**Finding the share of Sn replaced by Pb that gives LaSnO (P4/nmm) the right transverse speed of sound**

To settle which share of Sn replaced by Pb yields a transverse speed of sound of 1.469 km/s for LaSnO (P4/nmm), within 0.006 km/s, a series of SevenNet-0 calculations was run in SevenNet 0.13.0. Because runs can only be performed at 25, 50, 75 and 100 %, the question comes down to choosing among these settings.

At 100 %, the opening run comes out at 1.379 km/s. The search began at the edge of the range, where the result turned out too low. That narrowed the options to settings on one side only, and the following run, with 75 %, gives 1.409 km/s.

A linear estimate from the last two runs points to roughly 25 %, so the next run uses the nearest available setting, 25 %, and yields 1.493 km/s. On a linear estimate, the target lies at about 39 %. The nearest setting that can be used is 50 %, and it gives 1.468 km/s. That is within the tolerance, so the search ends there, after four runs.